### Candidate search by transverse speed of sound across crystals of space group P-43m that contain phosphorus

To find which of 14 crystals of space group P-43m that contain phosphorus reaches a transverse speed of sound of 4.167 km/s (within 0.100 km/s), candidates were run one by one with LDA in CP2K 2026.2.

Listed below is the mean atomic mass of each candidate, known in advance.

```
candidate  mean atomic mass (u)
In4SbP3                   84.25
Ga3InP4                   55.99
Al4As3P                   45.46
GaB3P4                    28.26
Ga4AsP3                   55.84
Al4PN3                    22.62
Al4P3N                    26.86
Ga4Sb3P                   84.39
GaIn3P4                   67.26
Al4AsP3                   34.47
B4P3N                     18.77
In4Sb3P                  106.94
Ga4P3N                    48.23
Ga4As3P                   66.83
```

Among crystals of space group P-43m that contain phosphorus, a higher mean atomic mass has mostly gone with a lower transverse speed of sound in earlier results, and the search uses this as a guide. Al4PN3 was calculated first and gives 5.430 km/s. Too high. Moving to a higher mean atomic mass, the next candidate is Al4As3P (45.46 u), which gives 3.573 km/s. Linear estimate from the last two results: a mean atomic mass of about 38.15 u. The closest candidate left is Al4AsP3, at 34.47 u, which yields 4.136 km/s. Target of 4.167 km/s met. This crystal is the one the search was after.